# Finding the strain along [001] under uniaxial stress that gives C (diamond) the wanted volume per atom

We're searching for the strain along [001] under uniaxial stress that gives C (diamond) a volume per atom of 5.663 Å³, plus or minus 0.006 Å³, by running LCBOP in LAMMPS at several settings. The set of possible runs is limited to -3, -2, -1 and 0 %.

The first run, at −2 %, gives 5.580 Å³. The current value is too low. It is known that stretching a crystal usually gives it more volume. Following that, the next setting is −1 %, with a result of 5.621 Å³. A linear estimate from the last two points puts the target near 0.0 %. So we go to 0 %, the closest available setting, and get 5.665 Å³. This is close enough to the target of 5.663 Å³, and we can stop.

The table below gathers the runs we just walked through, listed in the order they were done.

```
strain (%)  volume per atom (Å³)
−2                         5.580
−1                         5.621
0                          5.665
```